# Tuning the maximum zone-centre phonon frequency without LO shift of SiGe (Pmma) by biaxial strain in the (100) plane

Task: find the biaxial strain in the (100) plane at which SiGe (Pmma) has a maximum zone-centre phonon frequency without LO shift of 519 cm⁻¹ (tolerance 1 cm⁻¹). Method: Tersoff, in LAMMPS 22 Jul 2025. The admissible settings are -1.2, 0, +1.2 and +2.4 %, and no others.

At 0 %, the first run gives 511 cm⁻¹.

The result falls short of the target. To find the direction, a second run is made at +2.4 %, giving 496 cm⁻¹.

The linear estimate is about -1.3 %, and the nearest setting available is -1.2 %. It gives 519 cm⁻¹.

This is within the tolerance, and the search ends.

All runs described above are listed below in the order in which they were made.

```
strain (%),"max. phonon at Γ, no LO shift (cm⁻¹)"
0,511
2.4,496
-1.2,519
```